Calculations with GPAW at the r2SCAN level are employed to determine the share of F replaced by Cl at which the density of BiF3 (ReO3 type) equals 4.8 g/cm³ within 0.1 g/cm³. Calculations are available only at 0, 33.3, 66.7, 83.3 and 100 %, so the answer has to be drawn from these settings.

Starting at 83.3 %, one obtains 3.5 g/cm³. This value is too low, and since a single run cannot show which direction to take, a second run is made at 66.7 %, giving 3.8 g/cm³.

Drawing a straight line through the last two points suggests roughly 11 %, so the run is made at the nearest setting, 0 %, which yields 4.8 g/cm³. Since this meets the target of 4.8 g/cm³ within the tolerance, the search ended here, having required three runs in all.